# Locating a wanted ionisation energy among films with (010) faces

The task is to find, among 11 films with (010) faces, the one with an ionisation energy of 5.241 eV within 0.100 eV. Calculations with LAK in VASP treat the candidates one by one. The geometries rest on a prior relaxation with PBE, a different method from the one used for the values.

For each candidate, the band gap is already known from earlier calculations:

| candidate | crystal structure | film | band gap (eV) |
|---|---|---|---|
| Al4SbAsP2(010) | Cm | 10.1 Å | 1.2 |
| Al3Ga3Bi2SbAs3(010) | Cm | 19.2 Å | 0.6 |
| Ge3TeSeS(010) | Cm | 6.0 Å | 1.0 |
| Al2GaAs2P(010) | Imm2 | 18.0 Å | 1.7 |
| AlGaIn2As4(010) | Cm | 6.3 Å | 0.8 |
| ZrTiO4(010) | P2_12_12 | 10.3 Å | 3.3 |
| K2TaAgS4(010) | Fddd | 6.8 Å | 2.8 |
| LuSc2N3(010) | Immm | 4.6 Å | 1.1 |
| SnO2(010) | – | 12 Å, O at the surface | 1.5 |
| AlGaInP3(010) | Cm | 4.0 Å | 2.5 |
| TiO2(010) | Pnma | 9.4 Å | 3.5 |

For films with (010) faces, earlier results link a larger band gap to a higher ionisation energy in most cases. The choice of the next candidate follows this trend.

A calculation for Al2GaAs2P(010), the first candidate, gives an ionisation energy of 5.635 eV. Too high. A candidate with a smaller band gap follows, namely SnO2(010) at 1.5 eV, and yields 7.667 eV. The step to SnO2(010) goes the wrong way despite the rule of thumb. The band gap guides the search only roughly. Since the value lies above the target, the search picks Al3Ga3Bi2SbAs3(010), whose band gap of 0.6 eV is smaller. It gives 4.344 eV. A straight line through the last two results reaches the target at a band gap near 0.8 eV. Nearest among those left is AlGaIn2As4(010) (0.8 eV), with a result of 5.326 eV. This crystal is the one the search looks for, so the search stops here.